To find a crystal among 11 crystals of two elements with a longitudinal speed of sound of 4.9 km/s (within 0.2 km/s), candidates were calculated one after another at the r2SCAN+rVV10 level using the unnamed code.

The previously known mean atomic masses of the candidates are collected in the following table.

| candidate | structure | mean atomic mass (u) |
|---|---|---|
| FeIr3 | Cu3Au type | 158.1 |
| CaPd5 | P6/mmm | 95.4 |
| Al2O3 | R-3c | 20.4 |
| SnTe | rock salt | 123.2 |
| SrO2 | I4/mmm | 39.9 |
| Co3W | Cu3Au type | 90.2 |
| In2O3 | R-3 | 55.5 |
| NbIr3 | Cu3Au type | 167.4 |
| MoB2 | P6_3/mmc | 39.2 |
| Al2O3 | R-3 | 20.4 |
| CrB2 | P6_3/mmc | 24.5 |

Since earlier results for crystals of two elements show that a higher mean atomic mass mostly goes with a lower longitudinal speed of sound, the candidates are chosen with this in mind. We began with MoB2, whose longitudinal speed of sound comes out as 9.4 km/s. The value lies above the target, and the next candidate, SnTe, has a higher mean atomic mass of 123.2 u. It yields 3.7 km/s. On a linear estimate, the target should be met at a mean atomic mass near 105.5 u. CaPd5, with a mean atomic mass of 95.4 u, is the nearest of the remaining crystals and gives 4.9 km/s. With 4.9 km/s, CaPd5 meets the target of 4.9 km/s, after three runs.